To find which of 10 crystals of four elements reached a formation energy of -2.964 eV/atom, within 0.100 eV/atom, candidates were calculated singly with r2SCAN in the unnamed plane-wave code. The volume per atom of the candidates had been calculated before, and the values appear in the table below.

| candidate | volume per atom (Å³) |
|---|---|
| ZnGaCuSe3 (Cm) | 22.152 |
| Sr3Cu2PbO6 (C2) | 14.613 |
| Ca2TiPtO6 (I4/m) | 11.410 |
| Zn3Hg2SeS4 (R3m) | 22.657 |
| ZnAlSbTe (R3m) | 29.037 |
| Ba2TiTaO6 (P4/mmm) | 13.344 |
| GaAg2BTe4 (I-4) | 27.454 |
| K2La2Si3O10 (I4/mmm) | 11.533 |
| ZnGePbSe4 (I-4) | 29.792 |
| YSc2In2N5 (R-3m) | 12.508 |

Earlier results for crystals of four elements showed that those with a larger volume per atom mostly had a higher formation energy, and this guided the choice.

Zn3Hg2SeS4 was calculated first. Its formation energy came to -0.628 eV/atom.

Since the value was above the target, K2La2Si3O10 was tried next, with a smaller volume per atom of 11.533 Å³. The result was -2.928 eV/atom.

This was the crystal in question, since its value lay within the tolerance of the target.